This section determines, by PET-MAD-S 1.6 calculations in UPET 0.3.1, the biaxial strain in the (0001) plane for which the in-plane stress of TaNbC2 (P-6m2) is 5.1 GPa, within 0.7 GPa. No settings other than -1.5, -0.75, +0.75 and +1.5 % are accessible to calculation.

The first run, at +1.5 %, gives 7.1 GPa. At this stage the result was too high. It is known that more stretching needs more tensile stress. Accordingly, the search moved to +0.75 %, where the calculated value was 3.6 GPa. For +0.75 % the result was 3.6 GPa, the closest obtained to the target of 5.1 GPa. It nevertheless lies outside the tolerance, as does the result for the other neighbouring setting, and no setting between +0.75 % and +1.5 % is available. Linear interpolation between them gives about +1.07 %.